**Picking one of the crystals of space group Cm that contain nitrogen by its band gap**

Among 13 crystals of space group Cm that contain nitrogen, we want one whose band gap is 2.066 eV, within 0.080 eV. The band gap comes from LDA calculations in GPAW 26.7.0, one crystal at a time. The structures used here come from an earlier relaxation with PBEsol, which is another method.

The mean atomic mass of each candidate is already known. It is listed below.

```
candidate,mean atomic mass (u)
ScGaIn2N4,50.04
Ga3SbPN,62.65
YSc3Ga2N6,37.27
Ta3Nb2N5,79.87
Al3Ga4As3N4,45.76
AlInB6N8,19.92
AlIn5As2N4,67.25
Sc2GaIn3N6,49.01
Ga2In3N5,55.39
YSc3B2N6,27.45
Sc3Al2InN6,32.31
In4As2PN,81.76
ScAl4InN6,29.31
```

This rule holds for crystals of space group Cm that contain nitrogen in earlier results: if the mean atomic mass is higher, the band gap is mostly smaller. It guides the search.

1. We start with ScGaIn2N4. Its band gap comes out as 1.012 eV.
2. This falls short. We try YSc3B2N6, with a lower mean atomic mass of 27.45 u. It gives 2.020 eV.

This is the crystal we were looking for.